Among 13 crystals that contain zirconium, which one reaches a Debye temperature of 329.5 K within 10.0 K? The Debye temperature is calculated for a single candidate at a time, using MACE-MPA-0 in MACE. The mean atomic mass needs no new calculation. The values for all candidates are these:

```
candidate   structure  mean atomic mass (u)
ZrV3N4           Cmmm                    38
ZrHf6TaN8        Fmm2                    91
Zr5C2O3          R-3m                    53
Zr2SiSnO8       I-4m2                    38
ZrHf2NbO8         R3m                    56
Sr2ZrHfO6        C2/m                    54
Zr2V3W4Mo        Cmm2                   117
Zr2Hf2N3          R3m                    83
Zr3HfSi3Ge         Pm                    76
ZrMoSiN           R3m                    57
BaSrZr2O6       Fm-3m                    50
MgZrAl2O6      P4/mmm                    27
SrZrO3           Pnma                    45
```

Within crystals that contain zirconium, earlier results show the mean atomic masses and Debye temperatures mostly moving in opposite directions, with a higher mean atomic mass usually meaning a lower Debye temperature. This is what guides our choice.

ZrHf2NbO8 goes first, with a Debye temperature of 504.6 K.

To bring the result down, we choose ZrHf6TaN8, whose mean atomic mass is higher at 91 u. The calculation gives 495.6 K.

The value is too high. Zr2V3W4Mo has a higher mean atomic mass, namely 117 u, so it comes next, giving 326.9 K.

With this result inside the tolerance, the search has found its crystal after three runs.